This study seeks the biaxial strain in its plane that brings the mean nearest-neighbour distance of AlI3 (single layer) to 2.781 Å, within 0.001 Å, by means of r2SCAN calculations with VASP 6.6.1. Runs could be performed exclusively at 0, +1, +2 and +3 %, and no intermediate settings were considered.

A first calculation is made at 0 %, giving 2.764 Å.

The value obtained so far is too low. Since stretching a crystal usually moves its atoms apart, the next run used +2 %, which gave 2.781 Å. The value thus meets the target of 2.781 Å within the stated tolerance, and the search ends here after two runs.